Tuning the volume per atom of Na2Bi2SeS3 (Imm2) through the strain along [010] under uniaxial stress

Which strain along [010] under uniaxial stress brings the volume per atom of Na2Bi2SeS3 (Imm2) to 24.73 Å³, give or take 0.03 Å³? The answer comes from PBE calculations in CP2K. The data set covers -3.6, -2.4, -1.2 and 0 % and no intermediate settings.

First, at 0 %: 25.15 Å³. It is known that stretching a crystal usually gives it more volume. With the current value too high, the next setting is −2.4 %, and it gives 24.75 Å³. With the target of 24.73 Å³ met within the tolerance, the search ends.